Of 12 films with (11-20) faces, which reaches a surface energy of 0.88 J/m² (tolerance 0.10 J/m²)? Each candidate is calculated in turn with PBEsol in the unnamed code. Candidates and their mean nearest-neighbour distance from prior calculations:

```json
[
  {"candidate": "BiFeO3(11-20)", "crystal structure": "R3c", "film": "8.2 Å", "mean nearest-neighbour distance (Å)": 1.959},
  {"candidate": "ZrHfTiN3(11-20)", "crystal structure": "P3m1", "film": "4.7 Å", "mean nearest-neighbour distance (Å)": 2.127},
  {"candidate": "Mg2Zn2SeS3(11-20)", "crystal structure": "P3m1", "film": "9.9 Å", "mean nearest-neighbour distance (Å)": 2.342},
  {"candidate": "Ca2BrCl3(11-20)", "crystal structure": "P-6m2", "film": "9.4 Å", "mean nearest-neighbour distance (Å)": 2.646},
  {"candidate": "Zn2CdHgS4(11-20)", "crystal structure": "P3m1", "film": "7.9 Å", "mean nearest-neighbour distance (Å)": 2.326},
  {"candidate": "AlInAsP(11-20)", "crystal structure": "R3m", "film": "4.1 Å", "mean nearest-neighbour distance (Å)": 2.390},
  {"candidate": "TaSi3C4(11-20)", "crystal structure": "P3m1", "film": "4.7 Å", "mean nearest-neighbour distance (Å)": 1.849},
  {"candidate": "ZrSiC2(11-20)", "crystal structure": "P3m1", "film": "5.0 Å", "mean nearest-neighbour distance (Å)": 1.946},
  {"candidate": "TaNbN2(11-20)", "crystal structure": "P-6m2", "film": "5.9 Å", "mean nearest-neighbour distance (Å)": 2.058},
  {"candidate": "ScCu2N2Cl(11-20)", "crystal structure": "P-6m2", "film": "4.8 Å", "mean nearest-neighbour distance (Å)": 1.967},
  {"candidate": "Al5SbAs3P(11-20)", "crystal structure": "R3m", "film": "8.1 Å", "mean nearest-neighbour distance (Å)": 2.432},
  {"candidate": "In2AsP(11-20)", "crystal structure": "R3m", "film": "4.2 Å", "mean nearest-neighbour distance (Å)": 2.526}
]
```

Among films with (11-20) faces, those with a larger mean nearest-neighbour distance have mostly had a lower surface energy in earlier results. The choice follows this trend.

1. Run 1: ScCu2N2Cl(11-20). Result 0.74 J/m².
2. Since the value is below the target, ZrSiC2(11-20) follows, with its smaller mean nearest-neighbour distance of 1.946 Å. It gives 1.77 J/m².
3. The result is too high. The next candidate is BiFeO3(11-20), with a larger mean nearest-neighbour distance of 1.959 Å. It gives 0.85 J/m².

The target was 0.88 J/m², and this crystal meets it. Search stopped after three runs.